Screening crystals of the CsCl type that contain magnesium by elastic constant C12

Which of these 8 crystals of the CsCl type that contain magnesium has an elastic constant C12 of 39 GPa, within 1 GPa? We find out by running PBE in VASP on one candidate at a time. We know the volume per atom of every candidate from earlier calculations. The table shows them.

```
candidate  volume per atom (Å³)
LuMg                      25.85
YMg                       27.44
SrMg                      36.68
CeMg                      28.47
MgAg                      18.53
MgSc                      23.28
MgTi                      18.93
MgAu                      18.00
```

If we look at earlier results for crystals of the CsCl type that contain magnesium, a larger volume per atom mostly comes with a lower elastic constant C12. We choose the next candidate with that in mind. We begin with CeMg and get 30 GPa. That lands too low. We choose LuMg, which has a smaller volume per atom of 25.85 Å³, and get 39 GPa. That matches what we want, so this crystal is our answer.